**Finding the share of Cd replaced by Mg that gives ZnCd2S3 (I-4m2) the lattice parameter b I want**

To find the share of Cd replaced by Mg at which ZnCd2S3 (I-4m2) has a lattice parameter b of 5.646 Å (within 0.005 Å), I ran a series of PBEsol calculations with VASP. The calculations can only be done at 0, 25, 50, 75 and 100 %, not at values in between.

The first run, at 100 %, gives 5.536 Å. The first run used the setting at the very end of the range, and its result was too low, so the search continued with the settings on the only side left, beginning with 75 %. It gave 5.558 Å. The last step went the right way but not far enough, so the next run is further on at 50 %, giving 5.569 Å. The change was in the right direction, though not enough of it, so the next run continues to 25 %. The result is 5.613 Å. A linear estimate from the last two results points to roughly 6 %. Running at 0 %, the nearest setting to that, gives 5.643 Å. This is close enough to the target of 5.646 Å, and the search ends after five runs.